Calculations (CHGNet 0.3.0, the chgnet package) are used to find at which pressure the density of Y2TaNbO8 (C222) equals 5.307 g/cm³, to within 0.010 g/cm³. The available settings are limited to 0, 1.5, 3 and 6 GPa.

Starting at 0 GPa, a value of 5.258 g/cm³ is found.
The value so far is too low. Since pressure raises the density, the next setting was taken on the side this indicates: 3 GPa, which gave 5.357 g/cm³.
By a straight line through the two latest results, the target lies at about 1.5 GPa. The run at 1.5 GPa, nearest to it, gives 5.306 g/cm³.
The result lies within the tolerance of the target, so the search was ended after three runs.